The task is to find the strain along [1-100] under uniaxial stress at which NbFeS4 (P-6m2) has a mean nearest-neighbour distance of 2.3696 Å, to within 0.0002 Å. The mean nearest-neighbour distance is calculated with PBE+D3(BJ) in GPAW. We are restricted to runs at -2, -1, 0, +1 and +2 %.

The first run, at 0 %, gives 2.3687 Å.
The value so far is too low. Since stretching a crystal usually moves its atoms apart, the next setting to try is +1 %, which gives 2.3692 Å.
A linear estimate based on the last two runs gives about +1.8 %. Running at the nearest setting, +2 %, yields 2.3697 Å.
This is within the tolerance of the target, so the search ends here.